### Screening of crystals that contain arsenic for a target band gap

Among 15 crystals that contain arsenic, a crystal with a band gap of 0.48 eV (tolerance 0.06 eV) was sought. Each candidate was calculated in turn with r2SCAN+D3(BJ) in VASP 6.6.1. The geometries used were taken from prior relaxations with PBE. The candidates and their known mean atomic mass were as follows.

```json
[
  {"candidate": "In3AsPN (P3m1)", "mean atomic mass (u)": 77.4},
  {"candidate": "Mg4ZnCdAs4 (P-4m2)", "mean atomic mass (u)": 57.5},
  {"candidate": "Al4SbAsP2 (R3m)", "mean atomic mass (u)": 45.8},
  {"candidate": "GaInAs2 (R3m)", "mean atomic mass (u)": 83.6},
  {"candidate": "Ga3As2P (I-4m2)", "mean atomic mass (u)": 65.0},
  {"candidate": "AlGaAsN (Pmm2)", "mean atomic mass (u)": 46.4},
  {"candidate": "BAs (zinc blende)", "mean atomic mass (u)": 42.9},
  {"candidate": "AlGaIn2As4 (P3m1)", "mean atomic mass (u)": 78.3},
  {"candidate": "Al2InAsP2 (Cm)", "mean atomic mass (u)": 50.9},
  {"candidate": "In3AsP2 (C222)", "mean atomic mass (u)": 80.2},
  {"candidate": "In2AsN (P3m1)", "mean atomic mass (u)": 79.6},
  {"candidate": "In4SbAs2N (Pm)", "mean atomic mass (u)": 93.1},
  {"candidate": "AlGa3InAs5 (Imm2)", "mean atomic mass (u)": 72.6},
  {"candidate": "Al3Ga3As4P2 (P-4m2)", "mean atomic mass (u)": 54.3},
  {"candidate": "ZnGeAs2 (R3m)", "mean atomic mass (u)": 72.0}
]
```

The candidates were ordered using a trend found in earlier results for crystals that contain arsenic: those with a higher mean atomic mass mostly had a smaller band gap.

The search started with Al3Ga3As4P2, which gave 1.52 eV. Since the value exceeded the target, In3AsP2 was chosen for its higher mean atomic mass of 80.2 u. The result was 0.52 eV. The result met the target of 0.48 eV within the tolerance, so this was the crystal being sought.